The aim is to find the biaxial strain in the (001) plane at which the band gap of Mg2ZnCdS4 (I-42m) reaches 2.300 eV, within 0.002 eV, using PBE calculations in VASP. For now, the runs are limited to the settings -2.4, -1.2, 0, +1.2 and +2.4 %.

The search begins at +2.4 %, which gives 2.142 eV. Too low at the extreme setting means the remaining settings are all on one side. The next run uses +1.2 % and returns 2.232 eV. Following a linear estimate from the last two results, the target lies near +0.3 %, so the next run is at 0 %. It gives 2.283 eV. That step went the right way but not far enough, so the next run is at -2.4 %. It gives 2.300 eV. The target is reached at -2.4 %, with 2.300 eV. In total, four runs were needed.